## Setting the volume per atom of Sr2TiSnO6 (I4/m) through the choice of strain along [110] under uniaxial stress

At which strain along [110] under uniaxial stress does the volume per atom of Sr2TiSnO6 (I4/m) reach 12.678 Å³, within 0.010 Å³? vdW-DF-C09 calculations in SIESTA answer this. Only 0, +1, +2 and +3 % are available as settings for the runs.

At 0 %, the first result is 12.603 Å³. So far the result is too low, and stretching a crystal usually gives it more volume. The search therefore moves to +1 % and obtains 12.674 Å³. The result is close enough to 12.678 Å³, and the search ends here.